# Searching crystals of three elements for a chosen electronic permittivity

The target is an electronic permittivity of 7.40, within 0.20, and the candidates are 15 crystals of three elements. Calculations with r2SCAN in the unnamed code are run for one of them at a time.

From earlier calculations we already know the band gap of every candidate. They are collected here.

```
candidate         structure  band gap (eV)
Al4AsP3                Amm2            1.7
CsPbBr3                Pnma            3.3
LiYS2                 I-42d            3.3
Na2PtO2                Immm            2.0
BaSnS2               P2_1/c            2.0
Ge2SeS3                  C2            2.6
AlGa5N6                  R3            2.7
HfSO                  P2_13            3.3
MgBeC4                 Cmmm            2.4
CaSO4                 F-43m            5.7
GaAlN2               Pmc2_1            3.6
NbAlO4                 C2/m            4.0
ZrHfS4                   Pc            1.3
CaTiO3                  R3c            3.2
RbCaF3     cubic perovskite            7.4
```

In earlier results for crystals of three elements, the band gap and the electronic permittivity mostly move in opposite directions: a larger band gap tends to come with a lower electronic permittivity. This informs which candidate we take.

1. The search begins with BaSnS2, whose electronic permittivity turns out to be 6.28.
2. That is too low, so we turn to a crystal with a smaller band gap: ZrHfS4, whose band gap is 1.3 eV. It gives 10.36.
3. A straight line through the last two results puts the target at a band gap of about 1.8 eV. Of the remaining candidates, Al4AsP3 comes nearest (1.7 eV), and it gives 7.53.

The value for Al4AsP3, 7.53, meets the target of 7.40, and we needed three runs in total.